## CrC (WC type): the biaxial strain in the (0001) plane that gives a chosen minimum optical phonon frequency

At which biaxial strain in the (0001) plane does the minimum optical phonon frequency of CrC (WC type) reach 592 cm⁻¹, within 2 cm⁻¹? Calculations with PBEsol in VASP 6.6.1 answer this. Calculations can be done at -3, -2, -1 and 0 % and at no other setting.

The search begins at 0 %, with a result of 578 cm⁻¹. A value that is too low at the outermost setting leaves a single direction open. The search therefore continues with -2 % and obtains 607 cm⁻¹. By a linear estimate from the last two runs, the target lies at about -1.0 %. The next run is at -1 %, the nearest available setting, and gives 591 cm⁻¹. This agrees with 592 cm⁻¹ to within the tolerance, and the search is complete.

For reference, the runs are listed below in the sequence in which they were performed.

```
strain (%)  min. optical phonon at Γ (cm⁻¹)
0                                       578
-2                                      607
-1                                      591
```